This example searches among 12 films with (001) faces. The goal is an electron affinity of 2.425 eV, within 0.080 eV. Each run calculates one candidate with r2SCAN in VASP 6.6.1. All structures were first relaxed. This was done with PBEsol.

Earlier calculations give the band gap of each candidate. They are listed below.

| candidate | crystal structure | film | band gap (eV) |
|---|---|---|---|
| PbS(001) | rock salt | 8.9 Å | 1.176 |
| SnTe2(001) | Pa-3 | 7.5 Å | 0.716 |
| ZrGeSeO3(001) | – | 10 Å, Se at the surface | 0.625 |
| PtSb2(001) | Pa-3 | 12.9 Å | 0.186 |
| NbInO4(001) | P2/c | 7.7 Å | 3.124 |
| SnPb2S3(001) | Immm | 12.4 Å | 0.786 |
| SnF2(001) | P4_12_12 | 10.2 Å | 3.214 |
| Pb3SeS2(001) | Immm | 19.0 Å | 0.311 |
| MgS(001) | rock salt | 15.5 Å | 3.468 |
| LiInO2(001) | I4_1/amd | 9.3 Å | 1.608 |
| TiMoN2O2(001) | C2/m | 12.6 Å | 1.606 |
| Si(001) | diamond | 10.9 Å, H-capped | 1.399 |

What do earlier results tell us? For films with (001) faces, the electron affinity is mostly smaller when the band gap is larger. We pick candidates with this in mind.

For TiMoN2O2(001), the first candidate, we get 5.004 eV.

We are too high. A crystal with a larger band gap should help. MgS(001) has 3.468 eV and gives 2.251 eV.

Draw a straight line through the last two points. It meets the target near a band gap of 3.350 eV. The closest remaining candidate is SnF2(001) (3.214 eV). The result is 2.475 eV.

So this is the crystal we wanted. The search took three runs.